# Searching among crystals that contain potassium for a target band gap

The search covers 12 crystals that contain potassium, looking for a band gap of 2.429 eV within 0.200 eV. I calculated the band gap for one candidate at a time, with PBE in ABINIT 10.8.3. We already have the formation energy of each candidate from previous calculations. They are:

| candidate | structure | formation energy (eV/atom) |
|---|---|---|
| KCl | zinc blende | -1.9114 |
| K2PtI6 | Fm-3m | -0.8857 |
| KBi2 | cubic Laves | -0.2963 |
| K2WCl6 | Fm-3m | -1.3615 |
| KNbO3 | Amm2 | -2.5157 |
| KF | rock salt | -2.7053 |
| KI | CsCl type | -1.5383 |
| K2WBr3Cl3 | Fmm2 | -1.2251 |
| KCl | rock salt | -2.0066 |
| K2SnCl6 | P2_1/c | -1.5120 |
| KI | rock salt | -1.6075 |
| Rb3K3Ag2O2 | P4mm | -0.5492 |

Among crystals that contain potassium, a higher formation energy has mostly gone with a smaller band gap in earlier results. I used that to guide the choice.

The first candidate is KCl (zinc blende), and its band gap comes out at 4.729 eV.

The value is too high. Going to a higher formation energy leads to K2WBr3Cl3 at -1.2251 eV/atom, which gives 0.000 eV.

A linear estimate from the last two runs gives a formation energy of roughly -1.5776 eV/atom. The nearest crystal still available is KI (rock salt) (-1.6075 eV/atom), with a result of 3.848 eV.

The last two results, joined by a straight line, reach the target at a formation energy near -1.4665 eV/atom. K2SnCl6 is the nearest remaining candidate, at -1.5120 eV/atom, and comes out at 2.827 eV.

This is more than the target, which points toward a higher formation energy. K2WCl6, with -1.3615 eV/atom, gives 0.000 eV.

So the search ends here with no hit. It is worth seeing how that conclusion is reached. The results and the guiding rule together say the wanted crystal should have a formation energy between -1.5120 eV/atom and -1.3615 eV/atom, and when I checked the candidates we had not run yet, none of them fell between those values. The closest result was K2SnCl6's, at 2.827 eV.